Here the search runs over crystals, not settings: 8 films with (110) faces that contain selenium, each calculated in turn with PBEsol in the unnamed plane-wave code, until one has an ionisation energy of 5.344 eV within 0.050 eV.

Each candidate's mean nearest-neighbour distance is known from earlier calculations and is shown below.

| candidate | crystal structure | film | mean nearest-neighbour distance (Å) |
|---|---|---|---|
| CdSn4Se5(110) | I4/m | 13.2 Å | 2.738 |
| HfCu2Se3(110) | C2/m | 11.2 Å | 2.390 |
| Th5Si5Se4O16(110) | – | 13 Å, Se at the surface | 1.850 |
| CuBSe2(110) | I-42d | 7.4 Å | 2.099 |
| MgSe(110) | rock salt | 5.8 Å | 2.667 |
| MgPbSe2(110) | – | 9 Å, Mg at the surface | 2.684 |
| Pb5Te4Se(110) | I4/mmm | 9.6 Å | 3.091 |
| KNaSe(110) | half-Heusler | 7.7 Å | 3.024 |

Among films with (110) faces that contain selenium, a larger mean nearest-neighbour distance mostly goes with a lower ionisation energy, according to earlier results. This helps us choose. The first candidate is MgPbSe2(110), with an ionisation energy of 4.830 eV. Since the value is too low, the next candidate has a smaller mean nearest-neighbour distance: HfCu2Se3(110) with 2.390 Å, giving 5.312 eV. After two runs, HfCu2Se3(110) reaches 5.312 eV, which meets the target of 5.344 eV.